The task is to find the biaxial strain in the (0001) plane at which NbSbBr (P3m1) has a Fermi velocity of 3.835 ×10⁵ m/s, to within 0.030 ×10⁵ m/s. Calculations with vdW-DF-cx, performed in SIESTA, provide the answer. Runs are available at -1, -0.5, 0, +0.5 and +1 % and at no other settings.

At +1 %, the calculation yields 3.172 ×10⁵ m/s. An extreme setting was tried first. Its result falls short of the target, which leaves settings on one side only. Next: +0.5 %, with 3.341 ×10⁵ m/s. The last two runs suggest, by a linear estimate, a setting of about −0.96 %. The closest one available is −1 %, and it yields 3.829 ×10⁵ m/s. This result lies within the tolerance of the target, and the search ends here.